**The band gap across crystals that contain nitrogen and the choice of a candidate**

The aim of this numerical experiment is to find, among 15 crystals that contain nitrogen, one whose band gap is 4.0 eV within 0.1 eV. The band gap is calculated with HSE06@PBE in GPAW, one candidate at a time. As a preliminary step, the crystal structures had been relaxed with PBEsol, and these structures were then used unchanged.

The candidates are listed below together with their mean atomic mass, which is known beforehand.

| candidate | mean atomic mass (u) |
|---|---|
| MgGePN (P3m1) | 35 |
| Al6PN5 (Cm) | 22 |
| ZrSi5N8 (I-4) | 25 |
| Al2GaN3 (Immm) | 28 |
| YAlGa2N4 (P3m1) | 39 |
| Zr2SN2 (P6_3/mmc) | 49 |
| Sr6GaN5 (P6_3/mcm) | 55 |
| Ca6TeCN2 (P4/mmm) | 41 |
| Sn3N4 (P31c) | 59 |
| AlB2N3 (Imm2) | 15 |
| ZrNF (half-Heusler) | 41 |
| AlN (zinc blende) | 20 |
| GaBN2 (P3m1) | 27 |
| Na2NbNO6 (R32) | 25 |
| ZrHfN2O (Cm) | 63 |

In earlier results for crystals that contain nitrogen, those with a higher mean atomic mass have mostly shown a smaller band gap, and the selection of candidates relies on this.

1. The first candidate is GaBN2, for which the band gap comes out as 4.8 eV.
2. Since the result lies above the target, we turn to a crystal with a higher mean atomic mass, namely MgGePN at 35 u. It gives 2.2 eV.
3. By a straight line through the last two results, the target lies near a mean atomic mass of 29 u. Al2GaN3 comes closest among the rest (28 u) and gives 4.0 eV.

With this value inside the tolerance, the crystal sought has been found, and the search ends after three runs.